Using MACE-MPA-0+D3(BJ) in MACE 0.3.16, we calculate the shear modulus of 9 crystals of four elements in sequence until one reaches 80 GPa within 3 GPa. Previous calculations provide the following values of mean nearest-neighbour distance for the candidates:

| candidate | structure | mean nearest-neighbour distance (Å) |
|---|---|---|
| Ba2SrTi3O9 | P-3m1 | 2.150 |
| TiZn2GeO6 | R3 | 1.913 |
| Al2Ga2InP5 | Pm | 2.375 |
| LaAl2BiO6 | P-3m1 | 1.965 |
| W2Mo2SeS7 | P3m1 | 2.419 |
| ZrHfN2O | Cm | 2.117 |
| Cd4Te2SeS | Cm | 2.650 |
| HfTi2SnO8 | Imm2 | 1.976 |
| MgZnCd2Se4 | Cm | 2.540 |

Earlier results for crystals of four elements show that a larger mean nearest-neighbour distance mostly goes with a lower shear modulus, which guides the choice of candidates.

For Cd4Te2SeS, the first candidate, the shear modulus comes out as 12 GPa. Too low: the next candidate needs a smaller mean nearest-neighbour distance. ZrHfN2O, at 2.117 Å, yields 79 GPa. This is the crystal sought, and the search ends after two runs.